Objective: identify which of 12 crystals that contain strontium has a mean nearest-neighbour distance of 2.73 Å, within 0.03 Å. The mean nearest-neighbour distance is calculated with r2SCAN in VASP 6.6.1, one candidate at a time. Known mean atomic mass for all candidates:

```json
[
  {"candidate": "Sr2SO", "structure": "Pmma", "mean atomic mass (u)": 55.8},
  {"candidate": "SrBi2", "structure": "Cmcm", "mean atomic mass (u)": 168.5},
  {"candidate": "Sr2PtSeO6", "structure": "C2/m", "mean atomic mass (u)": 54.5},
  {"candidate": "Sr4TaNbAl2O12", "structure": "I4/mmm", "mean atomic mass (u)": 43.5},
  {"candidate": "SrAl2InAs", "structure": "P3m1", "mean atomic mass (u)": 66.3},
  {"candidate": "BaSrNb2O6", "structure": "P4/mmm", "mean atomic mass (u)": 50.7},
  {"candidate": "Sr2NbFeO6", "structure": "P4/mmm", "mean atomic mass (u)": 42.0},
  {"candidate": "SrZrTi2O6", "structure": "P4/mmm", "mean atomic mass (u)": 37.1},
  {"candidate": "SrAu2SiS4", "structure": "I222", "mean atomic mass (u)": 79.7},
  {"candidate": "Ba3SrNb2O9", "structure": "P6_3/mmc", "mean atomic mass (u)": 55.3},
  {"candidate": "SrAl2Ga2", "structure": "P-3m1", "mean atomic mass (u)": 56.2},
  {"candidate": "SrPH", "structure": "R3m", "mean atomic mass (u)": 39.9}
]
```

Guide for crystals that contain strontium: a higher mean atomic mass mostly means a larger mean nearest-neighbour distance, according to earlier results.

First run: SrAl2InAs, giving 2.79 Å. Since the value exceeds the target, SrAl2Ga2 is chosen next for its lower mean atomic mass of 56.2 u. Result: 2.71 Å. The target of 2.73 Å is met by this crystal, and the search stops here.